### Finding the thickness of a film with (110) faces at which AgGaS2 (I-42d) reaches the wanted electron affinity

At what thickness of a film with (110) faces does AgGaS2 (I-42d) reach an electron affinity of 4.34 eV, to within 0.02 eV? I run PBE calculations in CP2K to answer that. The available runs cover 4.1, 6.1, 8.2 and 10.2 Å, with nothing in between.

The first run, at 4.1 Å, gives 3.80 eV. A value below the target came from the very first run, which used an extreme setting. Only the settings on the opposite side are left, and 6.1 Å is tried next, giving 4.00 eV. The step helps but falls short, so 8.2 Å is next. It gives 4.27 eV. That is the right direction, but not yet far enough. At 10.2 Å, further on, I get 4.33 eV. That is within the tolerance, and the search stops here.